For Ti6AlSiC4 (P-6m2), the biaxial strain in the (0001) plane is varied until the volume per atom is within 0.04 Å³ of 12.51 Å³. All runs use PBEsol in the unnamed plane-wave code. The data set contains runs at 0, +1, +2 and +3 % and at no other settings.

At 0 %, the first calculation yields 12.08 Å³. +2 % is chosen next. The value so far is too low, and stretching a crystal usually gives it more volume. The run with +2 % gives 12.43 Å³.

The previous step was too small. Going further, to +3 %, gives 12.61 Å³. The target 12.51 Å³ is bracketed but not met. The results for +2 % and +3 %, two neighbouring settings, both miss the tolerance. +2 % is the closer of the two, with 12.43 Å³. A linear fit through both results meets 12.51 Å³ at about +2.4 %.